Our target is a minimum direct gap of 0.41 eV for ScAlGaN3 (P3m1), within 0.03 eV. We vary the thickness of a film with (11-20) faces and calculate each setting with PBEsol in CP2K. The structures come from an earlier relaxation with PBE. Runs are available at 4.6, 6.1, 7.6 and 9.2 Å and at no other setting, so the answer must be one of these.

A first calculation at 7.6 Å gives 0.84 eV. The value lies above the target. A single run gives no direction, so we add a second run at 6.1 Å, which gives 0.82 eV.

The last step goes the right way but not far enough, so we move on to 4.6 Å. It gives 0.42 eV. We stop here: 4.6 Å gives 0.42 eV, close enough to 0.41 eV, and the search takes three runs.